## Screening crystals of three elements for a wanted effective hole mass

Which of these 11 crystals of three elements has an effective hole mass of 0.984 mₑ, give or take 0.030 mₑ? We go through them one by one, computing the effective hole mass with LAK in VASP. All crystal structures had been relaxed with LDA before these calculations were run.

To start with, this is the band gap of each candidate from earlier calculations:

```
candidate  structure  band gap (eV)
In2CdS4       spinel            2.6
Zn5HgSe6        P3m1            1.3
Lu2CdS4       spinel            1.9
Ga4InAs5         R3m            1.1
Si4SnC5          R3m            1.8
Zn2TeSe         P3m1            1.4
YScN2           C2/m            0.6
Zn5HgTe6        P3m1            1.3
Li7TaS6           R3            1.8
Li7TaSe6          R3            1.2
Hf3Ge3N8          C2            2.4
```

For crystals of three elements, earlier results show that the band gap and the effective hole mass mostly rise together, with a larger band gap going along with a larger effective hole mass, and that guides the search. First up is YScN2, which gives 0.383 mₑ. We're below the target, so we pick Lu2CdS4, whose band gap of 1.9 eV is larger. That gives 0.519 mₑ. Since that is too low, In2CdS4, with a larger band gap of 2.6 eV, is next. Result: 0.969 mₑ. So the search stops here, since this crystal is the one we were after, found after three runs.